### Searching crystals of space group P-4m2 that contain sulfur for a given minimum optical phonon frequency

There are 9 candidates, all crystals of space group P-4m2 that contain sulfur. The goal is a minimum optical phonon frequency of 27 cm⁻¹, with a tolerance of 2 cm⁻¹. Calculations use PET-MAD-S 1.6 in UPET, one crystal at a time.

The mean atomic mass of all candidates is already at hand:

\begin{tabular}{lr}
\hline
candidate & mean atomic mass (u) \\
\hline
Zn2SeS & 60 \\
ZrSnS4 & 56 \\
HfSnS4 & 71 \\
Mg4Te3S & 64 \\
BeHgS2 & 68 \\
Hg6Te5S & 156 \\
Cd2SeS & 84 \\
Zn6Te5S & 89 \\
MgHgS2 & 72 \\
\hline
\end{tabular}

Among crystals of space group P-4m2 that contain sulfur, a higher mean atomic mass mostly goes with a lower minimum optical phonon frequency. Earlier results show this. The choice of candidate follows it. The opening candidate, Zn2SeS, yields 84 cm⁻¹. Too high. Hg6Te5S, with a higher mean atomic mass of 156 u, comes next. It yields 18 cm⁻¹. Too low. Zn6Te5S, with a lower mean atomic mass of 89 u, comes next. It yields 40 cm⁻¹. The target of 27 cm⁻¹ was not reached. The results point to a mean atomic mass between 89 u and 156 u for the wanted crystal. This follows from the rule that guided the search. No untried candidate has a mean atomic mass in that window. The best result was 18 cm⁻¹, for Hg6Te5S.